# Searching among crystals that contain phosphorus for a wanted mean nearest-neighbour distance

We search among 14 crystals that contain phosphorus for one whose mean nearest-neighbour distance equals 2.742 Å to within 0.020 Å. Each candidate is calculated in turn, using PET-OMAD-S in UPET. The following table gives the known mean atomic mass of each candidate.

| candidate | structure | mean atomic mass (u) |
|---|---|---|
| Zn2Sn2Sb3P | C2 | 95.55 |
| CaAuP | half-Heusler | 89.34 |
| Al4Ga3As2P5 | R3m | 44.42 |
| GaB4P5 | Cm | 26.78 |
| AlIn4P5 | Imm2 | 64.11 |
| In8AsP7 | Cm | 75.64 |
| In8Sb3As2P3 | Pm | 95.41 |
| TaNbAsP | Imm2 | 94.94 |
| Al6AsP2N3 | P31m | 28.40 |
| In3As2P | Imm2 | 87.55 |
| Al2Ga4As3P3 | C2 | 54.21 |
| ZrRuP | P-62m | 74.42 |
| Ga3In2P5 | Imm2 | 59.37 |
| AlB5P2N4 | Cm | 16.58 |

Earlier results for crystals that contain phosphorus show that those with a higher mean atomic mass mostly have a larger mean nearest-neighbour distance as well. This trend guides the choice of which candidate to try next.

Our first calculation is for GaB4P5, and it returns a mean nearest-neighbour distance of 1.997 Å. Since the value lies below the target, we turn to a crystal with a higher mean atomic mass, namely CaAuP with 89.34 u, and obtain 2.752 Å. With that, the search is over, since this crystal matches the target within the tolerance after two runs.